### Tuning the mean nearest-neighbour distance of WMoO6 (Pmm2) by varying the pressure

We look for the pressure that brings the mean nearest-neighbour distance of WMoO6 (Pmm2) to 1.7972 Å, with a tolerance of 0.0010 Å, using PET-MAD-S 1.6 calculations in UPET. The set of available settings is limited to 0, 5, 10 and 20 GPa.

Starting at 20 GPa, we obtain 1.7772 Å. At this stage the value is too low. We know that pressure usually brings the atoms closer together, so we move to 5 GPa and obtain 1.7975 Å. As this falls within the tolerance, we stop the search, having made two runs in total. For exactly 1.7972 Å, interpolation between the runs gives about 5.22 GPa.